The target is a mean nearest-neighbour distance of 2.513 Å for Zr2TiPdSi4 (Pm), with a tolerance of 0.001 Å. The biaxial strain in the (010) plane is varied between runs, each calculated with PBEsol in GPAW 26.7.0. At settings other than -2.4, -1.2, 0, +1.2 and +2.4 %, no runs could be done.

A first run is made at -2.4 %. It gives 2.496 Å.

The current result is too low, and stretching a crystal usually moves its atoms apart. This fixes the side on which the next setting is chosen. At -1.2 % the calculation gives 2.506 Å.

By a linear estimate based on the last two runs, the target lies at about -0.4 %. The next run is therefore at 0 %, with the result 2.513 Å.

This result is close enough to the target of 2.513 Å, so the search stops here, after three runs in total.

For reference, the complete sequence of runs is given below.

| strain (%) | mean nearest-neighbour distance (Å) |
|---|---|
| -2.4 | 2.496 |
| -1.2 | 2.506 |
| 0 | 2.513 |